## A search among crystals that contain arsenic for a given mean nearest-neighbour distance

Target: a mean nearest-neighbour distance of 2.114 Å, within 0.020 Å. Candidates: 11 crystals that contain arsenic. Method: LDA in CP2K, one candidate per run. The known mean atomic masses of the candidates are as follows.

| candidate | structure | mean atomic mass (u) |
|---|---|---|
| CaGaAsO | P6_3mc | 50.18 |
| Al4SbAs2P | P3m1 | 51.31 |
| MgGeAs2 | I-42d | 61.69 |
| SbAsTe2S | R3m | 96.79 |
| AlB2As3 | Fmm2 | 45.56 |
| CdSnAs2 | I-42d | 95.24 |
| YAl2Ga2InAs6 | Cm | 70.56 |
| Al4Sb3As | R3m | 68.52 |
| AlInSbAs | P3m1 | 84.62 |
| GaBAsN | P3m1 | 42.37 |
| In4SbAs3 | P-43m | 100.73 |

In earlier results for crystals that contain arsenic, a larger mean nearest-neighbour distance mostly comes with a higher mean atomic mass. Candidates are chosen with this in mind.

A first calculation, for GaBAsN, gives 2.068 Å. Since this is too low, a crystal with a higher mean atomic mass is taken next: AlB2As3, with a mean atomic mass of 45.56 u, which gives 1.991 Å. For AlB2As3, the value went the wrong way. The mean atomic mass alone does not decide the result. We continue. Since the value is too low, we try Al4SbAs2P. Its mean atomic mass of 51.31 u is higher. The result is 2.437 Å. A linear estimate from the last two results points to a mean atomic mass near 47.15 u. The closest remaining candidate is CaGaAsO (50.18 u). Its result is 2.114 Å. It meets the target within the tolerance. The search ends after four runs.